This entry follows a search among 14 crystals of space group R3m that contain boron for a mean nearest-neighbour distance of 2.273 Å, to within 0.030 Å. Each candidate was calculated in turn with PBEsol in VASP 6.6.1. For each candidate the mean atomic mass is already known. It is listed here.

| candidate | mean atomic mass (u) |
|---|---|
| GdB3C3 | 32.2 |
| YInB2N4 | 35.2 |
| AlBN2 | 16.5 |
| InBSbN | 65.3 |
| B5As2P3 | 29.7 |
| B2PN | 16.7 |
| B12AsP | 16.8 |
| KBS2 | 28.5 |
| B4SbAs5 | 54.0 |
| AlB4P4N | 20.8 |
| Ga3InBSb5 | 94.4 |
| LiBS2 | 20.5 |
| VGe2B | 51.8 |
| Sc2Hf3BC4 | 68.4 |

The choice is guided by earlier results for crystals of space group R3m that contain boron. In these, crystals with a higher mean atomic mass mostly also have a larger mean nearest-neighbour distance.

Starting with LiBS2, the calculated mean nearest-neighbour distance is 1.959 Å.

That is too low, so a crystal with a higher mean atomic mass comes next: VGe2B, with a mean atomic mass of 51.8 u. It gives 2.270 Å.

The search is finished: this is the crystal that was sought, found after two runs.